**The transverse speed of sound of AlInO3 (R3m) as a function of the biaxial strain in the (0001) plane**

We seek the biaxial strain in the (0001) plane at which AlInO3 (R3m) has a transverse speed of sound of 3.877 km/s. A deviation of 0.005 km/s is accepted. The transverse speed of sound is calculated with PBEsol, using Quantum ESPRESSO. Calculations are available only at the following settings: -2.4, -1.2, 0, +1.2 and +2.4 %.

At −2.4 %, the starting point, the value is 3.929 km/s. The value from the first run is too high. That run used the outermost setting, so nothing lies further in that direction. We therefore turn to −1.2 %, and obtain 3.927 km/s. The last step went the right way, but not far enough. The next run is at 0 %, further on. It gives 3.910 km/s. A linear estimate from the last two results points to about +2.3 %. We take the closest setting, +2.4 %, and obtain 3.827 km/s. A straight line through the two latest results suggests about +1.0 %. Since +1.2 % is the nearest setting, we run there. It gives 3.878 km/s. The result is close enough to 3.877 km/s. The search is complete after five runs.

The table gives every run from the steps above. Rows follow the order of calculation.

```
strain (%)  transverse speed of sound (km/s)
−2.4                                   3.929
−1.2                                   3.927
0                                      3.910
2.4                                    3.827
1.2                                    3.878
```